Which of 10 crystals of space group P3m1 that contain phosphorus has a transverse speed of sound of 3.84 km/s, within 0.05 km/s? We calculate the transverse speed of sound with SevenNet-l3i5 in SevenNet, one candidate at a time.

The volume per atom of each candidate is known from earlier calculations and is listed below.

```
candidate    volume per atom (Å³)
AlB2SbP2                    16.31
Al8AsP7                     21.14
GaInP2                      23.66
In2TlP3                     26.90
Al8As7P                     23.12
In3AsP2                     27.45
Al3AsPN                     17.94
AlGa3In2P6                  22.59
Al2In4As3P3                 26.04
Al2Ga4As3P3                 22.18
```

We can narrow the search with a trend seen in earlier results for crystals of space group P3m1 that contain phosphorus: those with a larger volume per atom mostly have a lower transverse speed of sound.

For In2TlP3, the first candidate, the calculated transverse speed of sound is 2.42 km/s. The value falls short of the target, so we go to a smaller volume per atom. For AlB2SbP2 (volume per atom 16.31 Å³), the result is 3.81 km/s. This result meets the tolerance, so this crystal is the one we wanted.